Reaching a chosen electronic permittivity in Rb2S (antifluorite) by adjusting pressure

Calculations with PBE in VASP are used to determine the pressure at which the electronic permittivity of Rb2S (antifluorite) comes to 3.22, within a tolerance of 0.01. Runs can be made at 0, 1.5, 3 and 6 GPa, but not at values in between or beyond these.

At 0 GPa, the initial run gives a value of 3.18. With the first setting at the end of the range giving a value that is too low, there is only one direction left in which to look. The search therefore continues with 3 GPa, which yields 3.27. From the last two points, a straight line hits the target at about 1.3 GPa. Running at 1.5 GPa, as close as the settings allow, yields 3.22. With this result inside the tolerance, the search stops, having taken three runs in total.